# Volume per atom of SiC (R3m) as a function of strain along [1-100] under uniaxial stress

The question is this. At what strain along [1-100] under uniaxial stress does the volume per atom of SiC (R3m) reach 10.387 Å³, within 0.010 Å³? We answer it with r2SCAN calculations in VASP. We can only run the calculations at -1.6, -0.8, 0, +0.8 and +1.6 %.

We start at 0 %. The result is 10.324 Å³. So far the value is too low. Since stretching a crystal usually gives it more volume, the search moves to +1.6 %. The result is 10.446 Å³. A linear estimate from the last two points puts the target near +0.83 %. We run at +0.8 %, the closest setting on offer, and get 10.385 Å³. That is close enough to 10.387 Å³. The search stops after three runs.

The runs above are summarised in the table that follows, in the order in which they were made.

```
strain (%)  volume per atom (Å³)
0                         10.324
1.6                       10.446
0.8                       10.385
```